Using HSEsol in VASP 6.6.1, we look for the pressure that brings the band gap of CSO (R3m) to 5.77 eV, within 0.04 eV. The structures come from an earlier relaxation with HSE06+D3. The answer has to come from a fixed set of settings, because runs are possible only at 0, 0.5, 1 and 2 GPa.

At 0 GPa, our first run yields 6.13 eV.

Our first choice is the setting at one end of the range, and the result is too high. Only one side is left to search. We continue with 1 GPa, which gives 5.88 eV.

The value approaches the target but does not reach it. At 2 GPa, further along, we get 5.70 eV.

The search ends without a match. Between the neighbouring settings 1 GPa and 2 GPa the result crosses 5.77 eV, yet both miss the tolerance. 2 GPa gives the nearest value, 5.70 eV, and the crossing lies at about 1.61 GPa by linear interpolation.